The shear strain between [1-100] and [11-20] at which the mean nearest-neighbour distance of Li2TaNbO6 (R3) reaches 1.9232 Å, within 0.0006 Å, is determined from PBEsol calculations performed with VASP 6.6.1. The search was confined to the discrete settings 0, +1.5, +3 and +4.5 %.

An initial run at 0 % yields 1.9316 Å. The value from the first run at an extreme setting was found to be too high, which left settings on one side only. +3 % was taken next and gave 1.9249 Å.

The last step went in the right direction but not far enough, so +4.5 % is tried next, giving 1.9217 Å. No setting meets the tolerance. The neighbouring settings +3 % and +4.5 % give results either side of the target of 1.9232 Å, but neither lies close enough. The nearer is +4.5 %, with 1.9217 Å, and a straight line between the two results reaches 1.9232 Å at about +3.8 %.

A complete list of the runs, in order of execution, is provided in the following table.

```
strain (%)  mean nearest-neighbour distance (Å)
0                                        1.9316
3                                        1.9249
4.5                                      1.9217
```